Here I looked for the biaxial strain in the (0001) plane that gives GaInCu2O4 (P-3m1) a volume per atom of 13.225 Å³, allowing a deviation of 0.050 Å³. All runs used PBE in the unnamed code. One thing to be aware of is that the setting cannot be varied freely. Runs are possible at -2.4, -1.2, 0, +1.2 and +2.4 % and at no other values.

Starting at -2.4 %, the value is 12.344 Å³. The current result is too low, and stretching a crystal usually gives it more volume. Putting those two together, the next setting to try was -1.2 %. It gave 12.572 Å³. The last two points, joined by a straight line, hit the target at about +2.2 %. The nearest setting to that is +2.4 %, which comes out at 13.255 Å³. This result is within the tolerance, which ends the search.